# Determination of the biaxial strain in the (110) plane at which TiSiC2 (P-4m2) attains a specified band gap

This entry determines, by calculations with PBE in GPAW 26.7.0, the biaxial strain in the (110) plane that brings the band gap of TiSiC2 (P-4m2) to 0.49 eV within 0.01 eV. The crystal structures had previously been relaxed with PBEsol. Only the settings -2.4, -1.6, -0.8 and 0 % may be used for the runs.

A first run at 0 % gives 0.44 eV. The search began at the end of the range. That first value was too low. So the remaining settings all lie on one side. Next comes −1.6 %, which gives 0.53 eV.

A straight line through the last two runs reaches the target at about −0.89 %. The nearest available setting, −0.8 %, gives 0.49 eV. The result meets the target within the tolerance, and the search stops here, after three runs.